Target: a maximum zone-centre phonon frequency without LO shift of 396 cm⁻¹ for Al2CoRu (P4/mmm), within 1 cm⁻¹, reached by adjusting the pressure. Method: PBEsol, in CP2K. We can perform runs at 0, 3, 6 and 9 GPa, but at no other settings.

The first run, at 0 GPa, gives 387 cm⁻¹.
The starting setting was the most extreme one available, and the value it produced was too low. It follows that the answer must lie among the settings on one side only. The next step therefore takes 3 GPa, with the result 396 cm⁻¹.
The deviation from the target is now within the tolerance. The search therefore ends after two runs.